Which of 11 crystals of space group P6_3/mmc has a volume per atom of 11.033 Å³, within 0.200 Å³? The volume per atom is calculated for one candidate at a time, with MACE-MPA-0 in MACE 0.3.16. The mean atomic mass of each candidate is already known and is listed below.

| candidate | mean atomic mass (u) |
|---|---|
| YTiO3 | 37 |
| Hf2RuC | 118 |
| NaLiO | 15 |
| ZrNi2Sb | 83 |
| CuScO2 | 35 |
| WB2 | 68 |
| KMgBO3 | 20 |
| WAs2 | 111 |
| Cu3Ir | 96 |
| Pd2Ge | 95 |
| Cu3Sn | 77 |

The choice was guided by earlier results for crystals of space group P6_3/mmc, in which the volume per atom is mostly larger where the mean atomic mass is higher. The search begins with KMgBO3, which gives 11.364 Å³. Since the value is too high, a candidate with a lower mean atomic mass is chosen. NaLiO (15 u) gives 11.018 Å³. The target 11.033 Å³ is thereby met, so this crystal was taken as the one looked for.